The question is at which strain along [010] under uniaxial stress the density of Zr4Fe3Mo5 (C2/m) reaches 8.484 g/cm³, within 0.005 g/cm³. It is answered by EAM calculations in LAMMPS. No settings other than -1, 0, +1 and +2 % are accessible for the runs.

At 0 %, a value of 8.518 g/cm³ is found in the first run. It is known that stretching a crystal usually lowers its density. With the current value too high, the search was therefore moved to +2 %, which gave 8.455 g/cm³. From a straight line through the last two results, the target is expected near +1.1 %. The run is made at +1 % and gives 8.487 g/cm³. Since the tolerance is satisfied, the search stops at this point, after three runs.